### Which of the crystals that contain oxygen has the wanted band gap

Among 12 crystals that contain oxygen, we look for one with a band gap of 2.63 eV, within 0.20 eV. Each candidate is calculated in turn with LDA in the unnamed code.

Previous calculations supply the following values of formation energy:

```
candidate   structure  formation energy (eV/atom)
In2CdSiO6       P-6m2                       -1.80
HfSiO4       I4_1/amd                       -3.55
LaHfAlPbO6      F-43m                       -3.19
Si2N2O         Cmc2_1                       -1.97
GaIn3O6            R3                       -1.92
TiNbV2O8         Imm2                       -2.94
Sb2SeO2        I4/mmm                       -1.07
SrCaTiSnO6       Pmm2                       -3.00
TaAgO3           R-3c                       -2.24
AlAgO2           P3m1                       -1.79
CsLiTaNbO6        R3m                       -2.75
SrCaPb2O6       I-42m                       -1.98
```

Previous work on crystals that contain oxygen shows that their formation energies and band gaps mostly move in opposite directions, which guides the selection.

Starting with AlAgO2, we obtain a band gap of 0.00 eV. Too low. The next candidate should have a lower formation energy, so we take CsLiTaNbO6 (-2.75 eV/atom). Its result is 2.52 eV. With a value this close to the target of 2.63 eV, this crystal is the answer, found after two runs.